We searched for the biaxial strain in the (0001) plane at which the band gap of Al2SbAs (R3m) equals 1.012 eV to within 0.005 eV. All runs used HSE06@PBE as implemented in GPAW. The crystal structures had been relaxed beforehand with a different method, PBEsol. Calculations are available only at -0.5, 0, +0.5 and +1 %.

At +0.5 %, the first calculation gave 1.045 eV. Since one run alone gives no direction and the value was too high, a second run followed at 0 %. It yielded 1.079 eV. A straight line through the last two runs reaches the target at about +0.99 %. The nearest available setting is +1 %, which gave 1.010 eV. This lies within the tolerance of the target value. No further runs are needed.